I used LDA in CP2K 2026.2 to find which of 13 films with (001) faces reaches an ionisation energy of 4.759 eV. The tolerance was 0.100 eV, and each run covered one candidate. The geometries come from an earlier relaxation with PBEsol. That is not the method behind the values here.

Each candidate's band gap is known from earlier calculations, as follows:

| candidate | crystal structure | film | band gap (eV) |
|---|---|---|---|
| Ge(001) | P4_32_12 | 10.5 Å, H-capped | 1.2 |
| K2MnF4(001) | I4/mmm | 6.6 Å | 1.0 |
| ZrO2(001) | P2_1/c | 7.8 Å | 3.7 |
| CaMgO4(001) | P2_1/c | 10.3 Å | 3.1 |
| ZrSO(001) | P2_13 | 5.7 Å | 2.2 |
| Sc2GaN3(001) | I4/mmm | 19.7 Å | 0.2 |
| Na3PS4(001) | I-43m | 17.3 Å | 2.1 |
| NaScSi2O6(001) | C2/c | 10.3 Å | 2.1 |
| Mg2ZnO3(001) | I4/mmm | 19.0 Å | 2.0 |
| SiGeO4(001) | P2_1 | 21.1 Å | 2.5 |
| YCrO3(001) | Pnma | 10.4 Å | 0.4 |
| Na3AsS4(001) | I-43m | 7.0 Å | 2.0 |
| Ga2AsP(001) | C2/m | 6.7 Å | 0.6 |

I went by a trend seen in earlier results for films with (001) faces. Those with a larger band gap mostly have a higher ionisation energy. The search began with Na3PS4(001). That gives 5.784 eV. The value is too high. Next came Ge(001), with a smaller band gap of 1.2 eV. That gives 4.726 eV. With 4.726 eV, Ge(001) is within the tolerance. The search ended after two runs.